For MgZnO2 (Cm), the uniaxial stress depends on the strain along [100] under uniaxial stress. The aim is a uniaxial stress of 1.22 GPa, within 0.20 GPa. We calculate it with PET-OMat-S in UPET. Only the settings -2, -1, +1 and +2 % can be computed. Values between them are not available.

A first calculation at −2 % yields −2.30 GPa. The current value is too low. We recall that more stretching needs more tensile stress. This points to −1 % as the next setting, and the calculation gives −1.17 GPa. A linear estimate from the last two results points to about +1.1 %. We take the closest setting, +1 %, and obtain 1.25 GPa. The result is close enough to 1.22 GPa. The search is complete after three runs.

The following table summarises the runs. The order is that in which they were carried out.

```
strain (%),uniaxial stress (GPa)
-2,-2.30
-1,-1.17
1,1.25
```